### Crystals of space group P4_2/nmc selected by their band gap

Using PBE in VASP, we calculate the band gap of 9 crystals of space group P4_2/nmc one at a time until one reaches 0.7 eV, within 0.1 eV.

For each candidate, the table below lists the formation energy obtained in earlier calculations.

```
candidate  formation energy (eV/atom)
Li6CdO4                       -1.7054
ZrO2                          -3.4228
Li6ZnO4                       -1.8138
TiO2                          -2.9321
HfO2                          -3.5142
Li6HgO4                       -1.5625
HfS2                          -1.3006
ZrSe2                         -1.0849
TiSe2                         -0.7567
```

Within crystals of space group P4_2/nmc, earlier results link a higher formation energy to a smaller band gap in most cases, which offers a guide for the search. We begin with TiSe2, for which the calculation gives 0.0 eV. As the value is too low, the next candidate should have a lower formation energy. For ZrSe2, with -1.0849 eV/atom, the calculation gives 0.5 eV. Fitting a straight line to the last two results places the target at a formation energy of about -1.2162 eV/atom. Among those left, HfS2 with -1.3006 eV/atom comes closest, and the calculation returns 0.7 eV. That crystal meets the target within the tolerance, so the search concludes here, having taken three runs.